### Locating the biaxial strain in the (100) plane at which ZrHf2TiSe6S2 (Cm) attains a target strain normal to the plane

For ZrHf2TiSe6S2 (Cm), we seek the biaxial strain in the (100) plane that yields a strain normal to the plane of -0.68 % to within 0.07 %, by means of r2SCAN+D3(BJ) calculations in VASP. No settings other than -1.5, -0.75, +0.75 and +1.5 % were included in the calculations.

An initial run at -1.5 % yields 0.68 %. The result to date is too high. It is established that a crystal that is stretched in a plane usually gets thinner across it, so the search continues with -0.75 %, for which a value of 0.34 % is obtained. From a linear estimate through the last two points, the target should lie at roughly +1.50 %. At +1.5 %, the closest available setting, we obtain -0.72 %. As this matches -0.68 % within the tolerance, the procedure is complete after three runs.

A chronological summary of all runs discussed above is provided in the table that follows.

| strain (%) | normal strain (%) |
|---|---|
| -1.5 | 0.68 |
| -0.75 | 0.34 |
| 1.5 | -0.72 |